**Selection from crystals of space group P-43m by Young's modulus**

Which of 12 crystals of space group P-43m has a Young's modulus of 267 GPa, within 10 GPa? The Young's modulus is calculated for one candidate at a time with r2SCAN in the unnamed code.

Previously calculated mean nearest-neighbour distance for each candidate:

| candidate | mean nearest-neighbour distance (Å) |
|---|---|
| Li4Zn4As3P | 2.514 |
| Mg3ZnSe4 | 2.513 |
| ZnCd3O4 | 2.061 |
| CdHg3Te4 | 2.843 |
| Cu4BrCl3 | 2.336 |
| Ag4Br3Cl | 2.638 |
| Al4PN3 | 1.992 |
| B4PN3 | 1.665 |
| Si3Sn5 | 2.648 |
| Al3InN4 | 1.938 |
| Ga4PN3 | 2.034 |
| In4PN3 | 2.239 |

The choice follows a trend seen in earlier results for crystals of space group P-43m: where the mean nearest-neighbour distance is larger, the Young's modulus is mostly lower. First calculated: Ga4PN3, at 224 GPa. Too low. The next choice is Al3InN4, whose mean nearest-neighbour distance is smaller at 1.938 Å. It yields 266 GPa. This crystal meets the criterion, so no further candidates are checked.